Which of 12 crystals that contain carbon has an elastic constant C11 of 577.48 GPa, within 20.00 GPa? The elastic constant C11 is calculated for one candidate at a time, with PBEsol in the unnamed code.

The formation energy of every candidate is known from earlier calculations. Here they are.

| candidate | formation energy (eV/atom) |
|---|---|
| Si13C (R3) | 0.049 |
| Zr3HfAl2C2 (P3m1) | -0.719 |
| TiAlMo2C2 (P6_3/mmc) | -0.539 |
| Zr3NbC2N2 (R-3m) | -1.386 |
| HfWMoC3 (P3m1) | -0.287 |
| Nb2VCN2 (I4mm) | -0.941 |
| TiTaNb2C4 (I-4m2) | -0.754 |
| Ti2VCN2 (P3m1) | -1.416 |
| Nb4CN2 (I4/mmm) | -0.991 |
| Zr2Mo2SiC3 (P6_3mc) | -0.540 |
| Ge3C (P-3m1) | 0.537 |
| ZrVC2 (P-6m2) | -0.319 |

Among crystals that contain carbon, earlier results link formation energy and elastic constant C11. A higher formation energy mostly means a lower elastic constant C11. We pick candidates on that basis.

The first candidate is Zr3HfAl2C2. Its elastic constant C11 comes out as 281.16 GPa. This is too low, so we need a lower formation energy. Ti2VCN2 has -1.416 eV/atom. Its result is 570.91 GPa. The search ends with Ti2VCN2. Its value of 570.91 GPa meets the target.